Our target is a density of states near the Fermi level of 0.18 states/eV per atom, with a tolerance of 0.02 states/eV per atom, somewhere among 11 crystals that contain sulfur. We calculate the candidates one by one with PBEsol in Quantum ESPRESSO 7.5.

Earlier calculations have already provided the volume per atom of these candidates. They are listed here.

| candidate | structure | volume per atom (Å³) |
|---|---|---|
| V2SeS | C2/m | 13.982 |
| ScCu2PS2 | I4/mmm | 17.735 |
| ZnSnPbS3 | P3m1 | 21.674 |
| RbIrS2 | R-3m | 24.453 |
| Ba2Cu2CS | P-6m2 | 19.885 |
| TaVS5 | I4mm | 30.877 |
| BaMoS3 | P6_3/mmc | 21.897 |
| TiPbS3 | cubic perovskite | 20.782 |
| BaBiS2Br | I4mm | 31.420 |
| Mn2NiSe2S | P3m1 | 15.956 |
| Y2Mn2S3O3 | P-4m2 | 15.630 |

In earlier results for crystals that contain sulfur, the density of states near the Fermi level has mostly been lower where the volume per atom is larger, so the volume per atom serves as a guide for picking candidates.

We start with ZnSnPbS3, which gives 0.06 states/eV per atom. Too low, so we choose a smaller volume per atom. The next candidate is Ba2Cu2CS (19.885 Å³), which gives 0.32 states/eV per atom. A linear estimate based on the last two results points to a volume per atom of about 20.848 Å³. The nearest candidate still available is TiPbS3, with 20.782 Å³. It gives 0.32 states/eV per atom. At this point the search has run out of useful candidates. Based on what we have computed and on the rule we followed, the wanted crystal should have its volume per atom somewhere between 20.782 Å³ and 21.674 Å³. None of the remaining candidates does. The closest we came was ZnSnPbS3, with 0.06 states/eV per atom.